### Screening crystals that contain mercury for band gap

We seek, among 10 crystals that contain mercury, a crystal whose band gap is 1.0 eV to within 0.1 eV. Each candidate is calculated in turn using r2SCAN in GPAW. The mean nearest-neighbour distance of each candidate is known from earlier calculations and is listed below.

| candidate | structure | mean nearest-neighbour distance (Å) |
|---|---|---|
| ZnHg4Te4Se | I-4 | 2.67 |
| Mg2Hg2SeS3 | P3m1 | 2.52 |
| MgHgS2 | R3m | 2.48 |
| Hg4Te3Se | P-43m | 2.77 |
| Hg3Se2S | I-4m2 | 2.64 |
| Cd2Hg2SeS3 | P3m1 | 2.57 |
| Hg6TeSeS4 | P3m1 | 2.60 |
| MgHg2Se2S | P3m1 | 2.76 |
| SrHgO2 | R-3m | 2.11 |
| CdHgTeS | Pmm2 | 2.65 |

For crystals that contain mercury, earlier results indicate that the band gap is mostly smaller where the mean nearest-neighbour distance is larger. The choice of candidates follows this trend.

We begin with Hg3Se2S and obtain 0.0 eV. The result falls short of the target. We therefore choose Mg2Hg2SeS3, whose mean nearest-neighbour distance is smaller (2.52 Å), and obtain 1.0 eV. This crystal is the one sought, and the search ends.